Which of 10 films that contain chlorine has an ionisation energy of 7.808 eV, within 0.050 eV? We calculate the ionisation energy for one candidate at a time with HSE06@PBE in GPAW. The geometries come from an earlier relaxation with PBEsol. The table below shows the band gap of each candidate, as found in earlier calculations.

| candidate | crystal structure | film | band gap (eV) |
|---|---|---|---|
| Na3Li2Cl5(001) | – | 14 Å, Li at the surface | 6.261 |
| K2BrCl(11-20) | R-3m | 4.5 Å | 5.385 |
| CsSrCl3(110) | Cmcm | 4.1 Å | 5.462 |
| PbCl2(010) | Pnma | 4.5 Å | 4.134 |
| KTlCl2(10-10) | P-3m1 | 11.2 Å | 4.592 |
| K3Se2Cl3O7(010) | – | 8 Å, Se at the surface | 3.528 |
| Cs2HfCl6(111) | Fm-3m | 11.9 Å | 5.855 |
| Na5Br2Cl3(100) | C2/m | 18.2 Å | 5.659 |
| Cs2TeCl6(111) | Fm-3m | 6.0 Å | 3.578 |
| Li4NCl(11-20) | R-3m | 7.2 Å | 2.487 |

For films that contain chlorine, earlier results show that a larger band gap mostly goes with a higher ionisation energy. This guides the choice.

K3Se2Cl3O7(010) is tried first. Its ionisation energy is 6.475 eV. This lies below the target. We move to a larger band gap and pick K2BrCl(11-20) (5.385 eV). It gives 6.765 eV. The value is too low. Next comes Na3Li2Cl5(001), whose band gap is larger, at 6.261 eV. It gives 8.159 eV. A linear estimate from the last two points gives a band gap of about 6.040 eV. Of those left, Cs2HfCl6(111) comes nearest, with 5.855 eV. It gives 7.805 eV. So this crystal is the one. The search took four runs.